Out of 9 films that contain cadmium, which one has a work function of 3.790 eV, within 0.070 eV? We calculate work function one candidate at a time with PBEsol in SIESTA. Earlier calculations give us the mean nearest-neighbour distance for each candidate, listed here:

| candidate | crystal structure | film | mean nearest-neighbour distance (Å) |
|---|---|---|---|
| La2CdRh2(100) | P4/mbm | 11.4 Å | 2.7796 |
| Mg3Zn2Cd(001) | – | 14 Å, Cd at the surface | 2.7651 |
| CaCd3(111) | – | 13 Å, Ca at the surface | 3.1267 |
| SrCdSi3(100) | I4mm | 4.6 Å | 2.6516 |
| Ca3La2Cd15(111) | – | 13 Å, La at the surface | 3.1085 |
| Mn2CdO3(110) | – | 9 Å, Cd at the surface | 2.0862 |
| CdO(110) | rock salt | 5.1 Å | 2.3002 |
| Cd3Ge2(111) | – | 13 Å, Ge at the surface | 2.9835 |
| InCd3(010) | Immm | 5.5 Å | 2.9474 |

In films that contain cadmium, the trend from earlier results is that the work function is mostly smaller where the mean nearest-neighbour distance is larger. We'll let that guide the choice.

1. Starting with La2CdRh2(100), the result is 2.119 eV.
2. Too low. Next is CdO(110), whose mean nearest-neighbour distance is smaller at 2.3002 Å, and it gives 4.573 eV.
3. The value being too high, the search turns to SrCdSi3(100), which has a larger mean nearest-neighbour distance (2.6516 Å). Its calculated value is 3.779 eV.

So this is the crystal we were looking for.